Which value of the biaxial strain in the (001) plane gives ZrHfPb2O6 (Pmm2) the required minimum direct gap

Here is a search problem. For ZrHfPb2O6 (Pmm2), at which biaxial strain in the (001) plane does the minimum direct gap come to 3.81 eV within 0.02 eV? The runs use HSE06@PBE in GPAW. All crystal structures were first relaxed with r2SCAN, and the calculations were then done on those structures. For this exercise, a calculation can be done at -2, -1, 0, +1 and +2 %, but not in between or beyond these values.

The first run, at 0 %, gives 3.70 eV.

The value is below the target, but a single run does not show the direction. A second run at -1 % gives 3.81 eV.

This is within the tolerance, so the search ends here.